Which pressure gives MgH2O2 (P-3m1) a lattice parameter c of 4.54 Å, within 0.01 Å? We find out by calculation with r2SCAN+D3(BJ) in GPAW 26.7.0. Only the settings 0, 1.5, 3 and 6 GPa are open to us.

The search starts at 0 GPa, which gives 4.60 Å. So far the value is too high. We know that pressure usually shortens the lattice parameters. The search therefore moves to 3 GPa. The result is 4.48 Å.

By a linear estimate, the target lies at about 1.5 GPa. The nearest setting available is 1.5 GPa, which yields 4.54 Å. This falls within the tolerance. No further runs are needed.